To find which of 10 crystals that contain hafnium has a mean nearest-neighbour distance within 0.0300 Å of 2.2554 Å, I calculated the candidates in turn with PET-OMat-S, using UPET. These are the candidates, each with its known mean atomic mass:

```
candidate  structure  mean atomic mass (u)
Zr3Hf2N5        R-3m                 70.07
HfIn2SiO7         Cm                 49.84
HfTi3N4         C2/m                 47.26
Hf3Sn          Fm-3m                163.55
HfZnFe2O6         R3                 45.16
Hf3Ge2        P4/mbm                136.15
HfAlNi         P-62m                 88.06
ZrHfSi2         Pmmm                 81.47
HfCrSb2        P-3m1                118.50
Hf2CN            R3m                 95.75
```

From what we already know about crystals that contain hafnium, a larger mean nearest-neighbour distance usually comes with a higher mean atomic mass. That guided the next pick. First up was Hf3Sn, at 3.0400 Å. The result exceeded the target, and a candidate with a lower mean atomic mass was chosen, ZrHfSi2 at 81.47 u. This gave 2.7208 Å. That was too high. I tried HfTi3N4 next, with a mean atomic mass of 47.26 u, which is lower, and found 2.1237 Å. From a linear estimate based on the last two results, the target should be near a mean atomic mass of 54.81 u. The closest remaining candidate is HfIn2SiO7, at 49.84 u, which gave 1.8452 Å. This didn't follow the rule: HfIn2SiO7 took me further from the target. Evidently mean atomic mass doesn't decide everything, so I continued. As the last result was too low, the search moved to a higher mean atomic mass and took Zr3Hf2N5 (70.07 u), giving 2.2649 Å. Zr3Hf2N5 meets the target with 2.2649 Å. It took five runs.